This search looks for the shear strain between [0001] and [1-100] that brings the band gap of ZrRuN2 (R-3m) to 0.59 eV within 0.01 eV. All runs use r2SCAN in VASP. Runs are possible at 0, +1.2, +2.4 and +3.6 % only, so the answer has to be one of these settings.

The search begins at 0 %, with a result of 0.62 eV. A value above the target came from the very first run, which used an extreme setting. Only the settings on the opposite side are left, and +2.4 % is tried next, giving 0.55 eV.

According to a straight line through the two latest runs, the target should be met near +1.0 %. The nearest setting, +1.2 %, gives 0.59 eV. With this value inside the tolerance, the search stops after three runs.